The target is a volume per atom of 22.32 Å³ for SiGe3 (P3m1), within 0.02 Å³. We calculate with PET-OMAD-S in UPET to locate the strain along [11-20] under uniaxial stress that gives it. Runs are available at 0, +1.2, +2.4 and +3.6 % and at no other setting.

A first calculation at 0 % gives 21.98 Å³. It is known that stretching a crystal usually gives it more volume. As the present result is too low, the search continues with +1.2 % and finds 22.12 Å³.

The last two runs define a straight line that hits the target at about +2.9 %. We calculate at the nearest available setting, +2.4 %, which gives 22.25 Å³. Drawing a straight line through the last two results places the target near +3.0 %. We take +3.6 %, the nearest setting we can use, and obtain 22.37 Å³. No available setting meets the tolerance. The neighbouring settings +2.4 % and +3.6 % bracket the target of 22.32 Å³, yet both miss it. Of the two, +3.6 % comes closest at 22.37 Å³. Linear interpolation places the target at about +3.1 %.